Finding the share of S replaced by Se that gives Cu2HgSiS4 (I-42m) the wanted band gap

Here the target is a band gap of 0.533 eV for Cu2HgSiS4 (I-42m), within 0.020 eV, and the quantity we vary is the share of S replaced by Se. Calculations are done with MS2 in VASP. Keep in mind that the geometries come from an r2SCAN relaxation carried out beforehand. Keep in mind that calculations are available only at 0, 25, 50, 75 and 100 %, so the answer has to be one of these settings.

At 0 %, the first calculation yields 0.639 eV.

Result of the first run, at an extreme setting: too high. Settings on one side are therefore excluded, and 25 % is run next. It gives 0.538 eV. The run at 25 % gives 0.538 eV and meets the target of 0.533 eV, after two runs.